**Finding the biaxial strain in the (010) plane that gives a target strain normal to the plane for CoMoB (Pnma)**

Question: at what biaxial strain in the (010) plane does the strain normal to the plane of CoMoB (Pnma) reach 0.45 %, within 0.09 %? I answered this with LAK calculations in VASP 6.6.1. There are no runs outside -1, -0.5, +0.5 and +1 %, so intermediate settings cannot be checked.

A first run at +1 % yields −0.90 %. Current result: too low. A crystal that is stretched in a plane usually gets thinner across it, so the correction points one way, and −0.5 % is the next run. It gives 0.51 %.

That is close enough to 0.45 % to be within the tolerance, so no further runs are needed. If exactly 0.45 % is wanted, interpolating the runs gives roughly −0.436 %.